In search of the right strain along [0001] under uniaxial stress: the band gap of GaInN2 (R3m)

Using PBEsol in Quantum ESPRESSO, I looked for the strain along [0001] under uniaxial stress at which the band gap of GaInN2 (R3m) equals 0.196 eV to within 0.005 eV. The settings available to me were limited to -1, -0.5, 0, +0.5 and +1 %.

My first run, at 0 %, gives 0.223 eV.

The result is too high, and I do not yet know which way to turn. At +0.5 %, I get 0.196 eV.

With 0.196 eV at +0.5 %, I have reached 0.196 eV within the tolerance, after two runs.